To identify which of 11 crystals that contain aluminium reaches a bulk modulus of 57.4 GPa within 5.0 GPa, the bulk modulus is calculated candidate by candidate with PET-OMat-S as implemented in UPET 0.3.1. For each candidate, the formation energy obtained in earlier calculations is given in the table below.

| candidate | structure | formation energy (eV/atom) |
|---|---|---|
| Al3Ga2InSb6 | P3m1 | -0.124 |
| TiTaAlMo | F-43m | -0.218 |
| Zr5Al2C3 | R-3m | -0.762 |
| AlInTlAs3 | Cm | -0.186 |
| Al3Sb2As | I-4m2 | -0.233 |
| Al2GaIn4B3Sb10 | C2 | 0.146 |
| AlGa5As6 | P3m1 | -0.357 |
| Al5Cu5Ru2 | R3 | -0.197 |
| AlGa4InP6 | Cm | -0.405 |
| AlGaBiSb | P3m1 | -0.014 |
| TaAlCoPt | P4mm | -0.631 |

The choice of candidates was guided by earlier results for crystals that contain aluminium, according to which those with a higher formation energy mostly show a lower bulk modulus.

For Zr5Al2C3, the first crystal calculated, the bulk modulus comes out as 129.9 GPa.

To lower the result, a crystal with a higher formation energy is selected: AlGa4InP6 (-0.405 eV/atom). Its calculation yields 72.4 GPa.

From a straight line through the last two points, the target is expected near a formation energy of -0.312 eV/atom. Among those remaining, AlGa5As6 (-0.357 eV/atom) is nearest, and its calculation gives 60.4 GPa.

This crystal is therefore the one that was sought, and the search was concluded after three runs.